For YRu3SiSn (P-6m2), the aim is to find the biaxial strain in the (0001) plane at which the maximum atomic spin moment becomes 0.201 μB, within 0.002 μB. This was done with PBE, using VASP. I should say that runs are possible at 0, +1.2, +2.4 and +3.6 % and at nothing in between.

The first setting tried was +3.6 %, and it gave 0.042 μB.
The first run was at one end of the available settings, and its result came out too low. That leaves only the settings on one side, so the next run used +1.2 %, which gives 0.198 μB.
That is an improvement, but not yet enough, so the next setting was 0 %, further in the same direction. It gave 0.202 μB.
This result is close enough to 0.201 μB, so no further runs are needed. The search took three runs in total.

The table below lists every run from the steps above, in the order they were done.

| strain (%) | max. spin moment of an atom (μB) |
|---|---|
| 3.6 | 0.042 |
| 1.2 | 0.198 |
| 0 | 0.202 |